What strain along [100] under uniaxial stress gives Zr7HfN8 (I4/mmm) a density of 7.933 g/cm³, within 0.007 g/cm³? PET-OMat-S calculations in UPET provide the answer. Calculations are available only at -1, 0, +1 and +2 %.

The first run, at +2 %, gives 7.887 g/cm³. +1 % comes next and gives 7.937 g/cm³. It was chosen because the value so far is too low and stretching a crystal usually lowers its density.

The search therefore ends, since the result is within the tolerance. By interpolation, the value 7.933 g/cm³ itself lies at about +1.08 %.